To find out which biaxial strain in the (001) plane brought the minimum optical phonon frequency of HgPd (P4/mmm) to 113.2 cm⁻¹ (within 0.7 cm⁻¹), I did a series of calculations in VASP with PBE. The set of settings open to calculation was 0, +1.5, +3 and +4.5 %, and nothing else.

The first run, at 0 %, gave 110.5 cm⁻¹. The result from the first run, made at an end setting, was too low. Because no setting existed past that end, the search could only continue in one direction, and +1.5 % gave 113.2 cm⁻¹. Since that was close enough to 113.2 cm⁻¹, no further runs were needed.